The aim is to find the biaxial strain in its plane at which Zr2SeS3 (single layer) has a mean nearest-neighbour distance of 2.5602 Å, to within 0.0010 Å. Calculations were carried out with GFN1-xTB in tblite 0.8.0. Calculations are available only at -0.8, 0, +0.8 and +1.6 %.

The value obtained at 0 %, the starting point, is 2.5694 Å.
The result up to this point is too high. Given that stretching a crystal usually moves its atoms apart, the setting -0.8 % is taken next, and it gives 2.5603 Å.
The tolerance is satisfied with this run, which concludes the search after two runs.